Which of 12 hafnium-doped crystals that contain oxygen has a substitution energy of 0.80 eV, within 0.09 eV? I calculate the substitution energy with MACE-MPA-0 in MACE 0.3.16, one candidate at a time. The following table lists the distance to the site's neighbours for every candidate, as known from earlier calculations.

| candidate | crystal structure | defect | mean distance to neighbours (Å) |
|---|---|---|---|
| YAlO3 | Imma | Hf-doped, cell of 40 atoms | 2.1604 |
| Y3ScO6 | R3 | Hf-doped, cell of 30 atoms | 2.1327 |
| ScAl2InO6 | R3 | Hf-doped, cell of 40 atoms | 2.1091 |
| ScTaO4 | P2/c | Hf-doped, cell of 24 atoms | 2.1018 |
| Ba2ZrTiO6 | Fm-3m | Hf-doped, cell of 40 atoms | 2.1110 |
| SrTiO3 | cubic perovskite | Hf-doped, cell of 35 atoms | 2.0543 |
| ZrO2 | Pca2_1 | Hf-doped, cell of 24 atoms | 2.1645 |
| In2Si2O7 | C2/m | Hf-doped, cell of 33 atoms | 2.1024 |
| Ba2ZrO4 | I4/mmm | Hf-doped, cell of 35 atoms | 2.1042 |
| TiO2 | I4_1/amd | Hf-doped, cell of 30 atoms | 2.0631 |
| La4Y2O9 | P3m1 | Hf-doped, cell of 45 atoms | 2.0300 |
| Sr2TiTaO6 | P4/mmm | Hf-doped, cell of 40 atoms | 2.0569 |

Within hafnium-doped crystals that contain oxygen, the earlier data show that a larger distance to the site's neighbours usually means a higher substitution energy. This guides which crystal I look at next. The first candidate is Hf-doped ScTaO4. Its substitution energy comes out as 0.01 eV. That is too low, so I turn to a crystal with a larger distance to the site's neighbours: Hf-doped Y3ScO6, whose distance to the site's neighbours is 2.1327 Å. It gives 0.13 eV. To bring the value up, I go to a crystal with a larger distance to the site's neighbours: Hf-doped YAlO3 (2.1604 Å). It gives 1.19 eV. If the results so far and the search rule are right, the wanted crystal has a distance to the site's neighbours between 2.1327 Å and 2.1604 Å. I find no untried candidate in that range, so I end the search here. The closest I got was Hf-doped YAlO3, at 1.19 eV, against a target of 0.80 eV.